How I found the biaxial strain in the (001) plane for a chosen mean nearest-neighbour distance in Zr2HfTiO8 (C222)

To find the biaxial strain in the (001) plane that brings the mean nearest-neighbour distance of Zr2HfTiO8 (C222) to 2.011 Å (within 0.001 Å), I ran a series of PBEsol calculations in VASP. Keep in mind that I can only compute at 0, +1, +2 and +3 %.

At 0 % the first calculation gives 2.005 Å. At this point the value is too low. Since stretching a crystal usually moves its atoms apart, I moved to +2 %, which gave 2.011 Å. That is within the tolerance, so I stopped there.